The mean nearest-neighbour distance of C (diamond) as a function of biaxial strain in the (001) plane

For C (diamond), the mean nearest-neighbour distance depends on the biaxial strain in the (001) plane. We look for the setting that gives 1.5328 Å, within 0.0010 Å, using PET-OMAD-S in UPET. Not every setting can be computed. The runs are limited to -1.6, -0.8, 0, +0.8 and +1.6 %.

At 0 %, the starting point, the value comes out as 1.5392 Å. Here the result is too high. Since stretching a crystal usually moves its atoms apart, we can tell where to look rather than guess. The next run uses -1.6 %, and it yields 1.5254 Å. A straight line through the last two runs reaches the target at about -0.74 %. The nearest available setting is -0.8 %, which gives 1.5322 Å. This is within the tolerance of the target, so the search ends after three runs.

For reference, all of these runs are collected in the table that follows. They appear in the order in which they were carried out.

```
strain (%)	mean nearest-neighbour distance (Å)
0	1.5392
-1.6	1.5254
-0.8	1.5322
```